Which of 14 crystals of space group I-4m2 has an elastic constant C33 of 347.68 GPa, within 20.00 GPa? The elastic constant C33 is calculated with r2SCAN in the unnamed plane-wave code, one candidate at a time.

Each candidate's volume per atom is known from earlier calculations and appears in the following table.

| candidate | volume per atom (Å³) |
|---|---|
| WMoC | 12.300 |
| In3AsP2 | 26.640 |
| ZrHfTi2N4 | 10.765 |
| SrTaNiAs2 | 20.698 |
| In2CuAsSe2 | 25.892 |
| LuNbSiGeO8 | 11.258 |
| In5Bi2P3 | 30.369 |
| BeCd2Se2S | 23.444 |
| TiTaNb2C4 | 10.955 |
| LaTaSi2O8 | 11.802 |
| ZrHfO4 | 14.182 |
| ZrHfSe4 | 26.786 |
| HfPdRuSi2 | 15.287 |
| In2CuSbSe2 | 27.956 |

Earlier results for crystals of space group I-4m2 show that those with a larger volume per atom mostly have a lower elastic constant C33, and this guides the choice.

The first calculation, for ZrHfSe4, gives 39.25 GPa. That is too low, so a crystal with a smaller volume per atom comes next: HfPdRuSi2, with 15.287 Å³. It gives 352.53 GPa. Its result matches the target of 347.68 GPa within the tolerance, and the search stops after two runs.